## Finding the biaxial strain in the (010) plane that gives Ni2PdPtSi4 (Pm) a chosen in-plane stress

The biaxial strain in the (010) plane is varied for Ni2PdPtSi4 (Pm). The aim is an in-plane stress of -1.63 GPa, with a tolerance of 0.40 GPa. VASP 6.6.1 computes each run with PBEsol. The search is limited to the settings -2, -1, +1 and +2 %.

First run: at -2 %, the value is -3.70 GPa. The value so far is too low. We know that more stretching needs more tensile stress. The next setting is therefore +1 %. It gives 2.00 GPa.

A straight line through the last two runs reaches the target at about -0.9 %. The nearest available setting is -1 %. It gives -1.73 GPa. The result is close enough to -1.63 GPa. No further run is needed.